Which of these 11 crystals of space group Cmmm that contain oxygen has a volume per atom of 11.8 Å³, to within 0.1 Å³? We work through them one at a time with MACE-MPA-0 in MACE 0.3.16.

The candidates and their known mean atomic mass are listed in the table below.

```
candidate   mean atomic mass (u)
IrRuO4                        60
CaZr2PbO6                     53
NbGeO4                        38
SnSiO4                        35
GeSn3O8                       46
Ti3PbO8                       40
Ba3ZrHf2O9                    67
Mg5CdO6                       27
Mg5HgO6                       35
PtRuO4                        60
MoSnO4                        46
```

For crystals of space group Cmmm that contain oxygen, earlier results show a volume per atom that is mostly larger where the mean atomic mass is higher. We let this guide which candidate to try.

The first candidate is CaZr2PbO6. Its volume per atom comes out as 14.2 Å³. To bring the value down we choose a lower mean atomic mass: SnSiO4 has 35 u and gives 10.2 Å³. Drawing a straight line through the last two points, we expect the target near a mean atomic mass of 42 u. So we take Ti3PbO8 (40 u) and get 11.6 Å³. To bring the value up we choose a higher mean atomic mass: GeSn3O8 has 46 u and gives 11.8 Å³. The result lies within the tolerance, so this crystal is the one we wanted.